We look for the biaxial strain in the (100) plane that gives AlB2N3 (I-4m2) a basal-plane lattice thermal conductivity at 300 K of 239.8 W/(m K), to within 3.0 W/(m K), using PBEsol in VASP. We can run the calculations only at -1, -0.5, 0, +0.5 and +1 %.

We begin with 0 %, which yields 226.6 W/(m K). Too low so far, and the direction is unclear from a single run. We add a run at −0.5 %: 240.9 W/(m K). This meets the target of 239.8 W/(m K), so no further runs are needed.